Using VASP with PBEsol, candidates among 9 films that contain gallium are calculated one by one until one has a band gap of 0.838 eV, within 0.040 eV.

Earlier calculations give the mean nearest-neighbour distance of each candidate:

```
candidate            crystal structure                    film  mean nearest-neighbour distance (Å)
AlGa2P2N(11-20)                   P3m1                   7.3 Å                               2.1152
Ga2In3Sb2As3(11-20)                R3m                   6.5 Å                               2.5844
AlGa2SbP2(11-20)                     –  8 Å, Sb at the surface                               2.3876
GaIn2Te2Se(11-20)                 P3m1                   8.4 Å                               2.7389
Lu2MgGa(110)                   Heusler                  10.0 Å                               3.0124
Ga2InSbP2(100)                   I-4m2                   4.1 Å                               2.3990
GaInSb2(010)                        Cm                  11.4 Å                               2.8709
Ga2NiPt(110)                    P4/mmm                   8.5 Å                               2.4984
Ga2PN(11-20)                      P3m1                   7.0 Å                               1.9980
```

Earlier results for films that contain gallium show that those with a larger mean nearest-neighbour distance mostly have a smaller band gap. This guides the choice.

For Ga2In3Sb2As3(11-20), taken first, the band gap is 0.198 eV. The result lies below the target. The next candidate therefore has a smaller mean nearest-neighbour distance: AlGa2P2N(11-20), at 2.1152 Å, which gives 1.359 eV. Linear estimate: target at a mean nearest-neighbour distance near 2.3258 Å. Of the remaining candidates, AlGa2SbP2(11-20) at 2.3876 Å comes closest. Result: 0.838 eV. It meets the target of 0.838 eV. This is the crystal sought.